## Protocol: the share of Se replaced by S needed for a target mean nearest-neighbour distance of MoSe2 (single layer)

At which share of Se replaced by S does the mean nearest-neighbour distance of MoSe2 (single layer) come to 2.4274 Å, within 0.0050 Å? I settle this with PET-OMat-S calculations in UPET 0.3.1. The set of settings I can compute is fixed to 0, 33.3, 66.7, 83.3 and 100 %, and no other setting can be checked.

Run 1 is at 33.3 %. It gives 2.4678 Å. The value is above the target, and one run does not show the direction. A second run at 83.3 % gives 2.4245 Å. The result lies within the tolerance. I end the search after two runs. Interpolating between the runs, I would expect exactly 2.4274 Å at about 80.0 %.